## Solving for biaxial strain in the (0001) plane at a prescribed maximum zone-centre phonon frequency without LO shift of LiF (wurtzite)

Task: find the biaxial strain in the (0001) plane at which LiF (wurtzite) has a maximum zone-centre phonon frequency without LO shift of 549.66 cm⁻¹ (tolerance 3.00 cm⁻¹). Method: PBEsol, in Quantum ESPRESSO 7.5. Restriction: the setting is limited to -2, -1, 0, +1 and +2 %.

Starting at 0 %: 530.89 cm⁻¹. The value is too low. One run does not give the direction, so a second run follows at +1 %: 517.32 cm⁻¹. A straight line through the last two runs reaches the target at about -1.4 %. The nearest available setting is -1 %, which gives 543.86 cm⁻¹. Not yet at the target, though moving toward it. Run at -2 %: 556.54 cm⁻¹. The available settings do not reach 549.66 cm⁻¹ within the tolerance. The bracketing neighbours are -2 % and -1 %, and the closer of the two is -1 %, with 543.86 cm⁻¹. Joining the two results by a straight line, the target corresponds to about -1.5 %.